This entry records the search for the biaxial strain in the (001) plane at which the density of BP (zinc blende) reaches 3.15 g/cm³, within 0.01 g/cm³. Each run is a PBEsol calculation performed in ABINIT. Calculations are available only at the following settings: -3, -1.5, 0, +1.5 and +3 %.

The first run, at +1.5 %, gives 2.94 g/cm³. So far the result is too low. It is known that stretching a crystal usually lowers its density. The search therefore moves to 0 %, which yields 3.00 g/cm³.

From the last two runs, a linear estimate puts the target at about -3.7 %. Of the settings available, -3 % lies closest, and there the result is 3.15 g/cm³. This value meets the target of 3.15 g/cm³ within the tolerance, which concludes the search.